Density of TiTa2Si6 (C222) as a function of strain along [100] under uniaxial stress

The question is what strain along [100] under uniaxial stress brings the density of TiTa2Si6 (C222) to 7.540 g/cm³, give or take 0.009 g/cm³. It is settled by PET-MAD-S 1.6 calculations in UPET. The choice is restricted to -0.8, 0, +0.8 and +1.6 %.

At 0 %, the first calculation gives 7.567 g/cm³.

So far the result is too high. It is known that stretching a crystal usually lowers its density. The search therefore moves to +1.6 %, which gives 7.478 g/cm³.

The last two runs, joined by a straight line, point to about +0.49 %. The run is made at +0.8 %, the nearest setting, and gives 7.523 g/cm³.

Closest result: +0.8 %, at 7.523 g/cm³. It is still outside the tolerance. The target of 7.540 g/cm³ falls between the results for the neighbouring settings 0 % and +0.8 %, and a straight line between them reaches it at about +0.49 %. No setting fits.